We have 9 crystals of two elements and want the one whose minimum direct gap is 2.702 eV, within 0.100 eV. Each candidate gets its own r2SCAN+D3(BJ)+SOC calculation in the unnamed code, one after another. To guide the choice, this is the mean atomic mass of every candidate, already known:

| candidate | mean atomic mass (u) |
|---|---|
| ZnS (zinc blende) | 48.7 |
| WS2 (R3m) | 82.7 |
| TiO2 (P4_2/mnm) | 26.6 |
| ZnSe (zinc blende) | 72.2 |
| GeO2 (P4_2/mnm) | 34.9 |
| HfO2 (P4_2/mnm) | 70.2 |
| SnO2 (P4_2/mnm) | 50.2 |
| SiSn (P6_3mc) | 73.4 |
| SiO2 (P4_2/mnm) | 20.0 |

Among earlier results for crystals of two elements, those with a higher mean atomic mass mostly have a smaller minimum direct gap, so that is what guides the choice here.

Beginning with SiSn, we get a minimum direct gap of 0.583 eV. We're below the target, so we pick ZnS, whose mean atomic mass of 48.7 u is lower. That gives 2.755 eV. That matches the target of 2.702 eV, so this is the crystal the search was after.